The question is which biaxial strain in the (001) plane gives C (diamond) a band gap of 5.398 eV, to within 0.020 eV, and it is answered by G0W0@PBE calculations in VASP. Before these calculations, the structures were relaxed with PBEsol, which is not the method used for the values themselves. Here the available settings are -2.25, -1.5, -0.75 and 0 %, and results exist for no others.

At 0 %, the first run gives a value of 5.493 eV. We started at one end of the available settings, and the value there is too high. Only the settings on the opposite side can help, so the next run uses -0.75 % and yields 5.398 eV. With this result inside the tolerance, the search is finished.